### Which of the point defects in crystals that contain cadmium has the wanted change in volume per atom

Of 10 point defects in crystals that contain cadmium, one is sought whose change in volume per atom is -0.571 %, within 0.100 %. Runs use r2SCAN in the unnamed code, one candidate after another.

Each candidate has a known distance to the site's neighbours from earlier calculations. They are as follows.

| candidate | crystal structure | defect | mean distance to neighbours (Å) |
|---|---|---|---|
| Cd2Hg2Te3Se | R3m | Sb-doped, cell of 32 atoms | 3.00 |
| Zn5Cd2Se2S5 | R3m | Cl-doped, cell of 42 atoms | 2.66 |
| Cd4SeS3 | Pmm2 | Al-doped, cell of 32 atoms | 2.30 |
| CdCN2 | R-3m | B-doped, cell of 64 atoms | 1.34 |
| MgCd5S6 | P3m1 | Se-doped, cell of 36 atoms | 2.63 |
| Ga4CdO7 | C2/c | Si-doped, cell of 24 atoms | 1.65 |
| CdAg2SnSeS3 | Cm | Pb-doped, cell of 32 atoms | 2.86 |
| Cd5Se4S | Imm2 | 12.5% Br | 2.91 |
| Zn2CdSe3 | P6_3mc | Mg-doped, cell of 36 atoms | 2.58 |
| Mg2ZnCd3O6 | Cm | Ni-doped, cell of 24 atoms | 1.96 |

Earlier results suggest a rule for point defects in crystals that contain cadmium. Those with a larger distance to the site's neighbours mostly show a larger change in volume per atom, and the next candidate is picked accordingly.

The first candidate is Cl-doped Zn5Cd2Se2S5, with a change in volume per atom of 1.237 %.

Too high. The next candidate should have a smaller distance to the site's neighbours, so Ni-doped Mg2ZnCd3O6 (1.96 Å) is tried. It gives -3.129 %.

Linear estimate from the last two results: a distance to the site's neighbours of about 2.37 Å. The closest remaining candidate is Al-doped Cd4SeS3, at 2.30 Å. It gives -0.554 %.

This is the crystal in question, and the search ends.